Biaxial strain in the (0001) plane required for a target density in GaAlAs2 (P3m1)

We want to find the biaxial strain in the (0001) plane that brings the density of GaAlAs2 (P3m1) to 4.36 g/cm³, within 0.01 g/cm³. The density is calculated with SevenNet-0+D3(BJ), using SevenNet 0.13.0. The available settings are limited to -2, -1, 0, +1 and +2 %, and no runs are possible between or beyond them.

The first run, at −2 %, gives 4.59 g/cm³.

The value so far is too high. Since stretching a crystal usually lowers its density, the next run moves to 0 %, which gives 4.47 g/cm³.

From the last two runs, a linear estimate places the target near +1.8 %. The run at +2 %, the nearest available setting, gives 4.36 g/cm³.

That result is close enough to 4.36 g/cm³, and the search stops.

The following table gives each run in turn, in the same order as the calculations were done.

| strain (%) | density (g/cm³) |
|---|---|
| −2 | 4.59 |
| 0 | 4.47 |
| 2 | 4.36 |